The task is to find the biaxial strain in the (001) plane that brings the strain normal to the plane of MgZnO2 (Cm) to -2.655 %, within 0.300 %. Each run is a calculation with PBEsol in VASP 6.6.1. The choice of setting is limited. A run can be made at -3, -1.5, +1.5 and +3 % only.

We begin at +1.5 %. The result is -1.663 %.

The current value is too high. We recall that a crystal that is stretched in a plane usually gets thinner across it. This points to +3 % as the next setting, and the calculation gives -3.386 %.

Neither +1.5 % nor +3 % gives a result within the tolerance, although the target of -2.655 % lies between them. No other setting lies in between. The closest result is -3.386 %, from +3 %. A straight line between the two points meets the target near +2.4 %.